## Finding the wanted volume per atom among crystals of the NiAs type

Which of 9 crystals of the NiAs type has a volume per atom of 21.4 Å³, to within 0.6 Å³? I answer it with LDA in VASP 6.6.1, one candidate after another.

I start from the known mean atomic mass of the candidates, listed here.

| candidate | mean atomic mass (u) |
|---|---|
| GaN | 41.9 |
| CuI | 95.2 |
| BaTe | 132.5 |
| AlN | 20.5 |
| PtSn | 156.9 |
| VH | 26.0 |
| MgO | 20.2 |
| PtSb | 158.4 |
| BN | 12.4 |

Earlier results for crystals of the NiAs type show that those with a higher mean atomic mass mostly have a larger volume per atom, and I use that to guide the choice.

I start with VH, which gives 7.5 Å³. That is too low, so I take a crystal with a higher mean atomic mass next: CuI, whose mean atomic mass is 95.2 u. It gives 21.5 Å³. That is within the tolerance, so this is the crystal the search was for.